The task is to find the share of Ni replaced by Pt at which CoNi3 (Cu3Au type) has a volume per atom of 13.5 Å³. A deviation of 0.2 Å³ is allowed. Each run is a calculation with PET-OMat-S, done in UPET. Only the following settings can be computed: 0, 16.7, 66.7, 83.3 and 100 %.

We start at 100 %. The result is 14.6 Å³.

Step 2. The value from the first run is too high. That run used an end setting, so all remaining settings lie on one side of it. We take 83.3 % next. The result is 14.1 Å³.

A straight line through the last two runs reaches the target at about 63 %. The nearest setting available is 66.7 %. It gives 13.4 Å³.

That is within the tolerance, and no further run is needed.